I look for an effective hole mass of 3.5 mₑ, within 0.1 mₑ, among 14 crystals that contain bismuth. Each candidate is calculated separately with r2SCAN in the unnamed code.

Known minimum direct gaps of the candidates, from earlier calculations:

```
candidate   structure  minimum direct gap (eV)
RbBiTe2      P6_3/mmc                     1.62
ScAlGaBiO6         R3                     3.60
YBiSeO2          Cmcm                     2.40
Al2BiAs         P-4m2                     0.56
LaAl2BiO6       I-42m                     3.15
NaZr2BiO6          R3                     3.73
ScBiO3            R32                     2.64
Ca6BiSbN2       Fm-3m                     0.74
LaBiTeO2         I4mm                     1.49
LiBiO3            R-3                     1.95
Ca2ScBiO6         R-3                     3.04
ScAlBi2O6       P-6m2                     2.03
SrAgBiSe3      P2_1/m                     1.21
LaBi2ClO4      P4/mmm                     2.09
```

I rely on a trend seen in earlier results for crystals that contain bismuth: a larger minimum direct gap usually means a larger effective hole mass. I begin with ScBiO3 and get an effective hole mass of 0.8 mₑ. That is below the target. Next is NaZr2BiO6, with a larger minimum direct gap of 3.73 eV. Result: 3.5 mₑ. This is the crystal I was looking for.